The target is an effective electron mass of 0.200 mₑ ± 0.020 mₑ for Y3AlO6 (R3). The share of Y replaced by In is varied, and each setting is evaluated with PBEsol in VASP. Calculations are available only at 0, 33.3, 66.7 and 100 %.

Starting at 66.7 % gave 0.302 mₑ. As the result lies above the target and the trend is not yet known, a second point was calculated at 33.3 %, with the result 0.431 mₑ.

From a straight line through the last two points, the target is expected at approximately 93 %, so the nearest available setting, 100 %, was used next, giving 0.204 mₑ. The required value of 0.200 mₑ is reproduced within the tolerance. No further settings were tried.